We want to find the strain along [11-20] under uniaxial stress at which the transverse strain of MgH2O2 (P-3m1) reaches -0.14 %, within 0.02 %. We answer this with calculations using PBE+D3(BJ) in Quantum ESPRESSO. Only the following settings are possible for the runs: -1, -0.5, +0.5 and +1 %.

We begin with a run at -0.5 %. It gives 0.10 %. It is known that a crystal that is stretched in one direction usually shrinks across it. The current value is too high, so the next setting was +1 %. This run gave -0.20 %.

The last two runs give a linear estimate of about +0.70 %. The nearest available setting is +0.5 %. It gives -0.10 %. The search ends without a match. The target is -0.14 %. The results for +0.5 % and +1 % lie on either side of it, but neither is close enough. The best is +0.5 %, which gave -0.10 %. Linear interpolation puts the target at about +0.70 %.